# Biaxial strain in the (10-10) plane needed for a given density in Ba2BiSbO6 (R-3)

Ba2BiSbO6 (R-3): the biaxial strain in the (10-10) plane that gives a density of 7.109 g/cm³ within 0.009 g/cm³ is sought. Each run uses MACE-MPA-0 in MACE 0.3.16. Only -1.6, -0.8, 0, +0.8 and +1.6 % are open for calculation.

First run at 0 % gives 7.138 g/cm³. As stretching a crystal usually lowers its density, a value that is too high calls for a step toward +0.8 %. That run gives 7.115 g/cm³. This is within tolerance of the target, so the search ends.